## Ta3SnS6 (P6_3/mcm) and biaxial strain in the (11-20) plane: a step-by-step search for a wanted mean nearest-neighbour distance

This search asks which biaxial strain in the (11-20) plane gives Ta3SnS6 (P6_3/mcm) a mean nearest-neighbour distance of 2.511 Å, with a tolerance of 0.001 Å. The answer comes from a series of calculations with SevenNet-0 in SevenNet. Only -2, -1, 0, +1 and +2 % are available as settings for the runs, and any answer must be chosen from among them.

To get started, we calculate at 0 % and obtain 2.528 Å. With a value that is too high, we can use what physics tells us to pick the next setting. In this case stretching a crystal usually moves its atoms apart, which points toward -1 %, and that setting gives 2.519 Å. From a linear estimate based on the latest two runs, the target should be reached at about -1.9 %. We choose -2 % as the nearest setting and obtain 2.511 Å. That result is close enough to the target, 2.511 Å, and the search ends after three runs.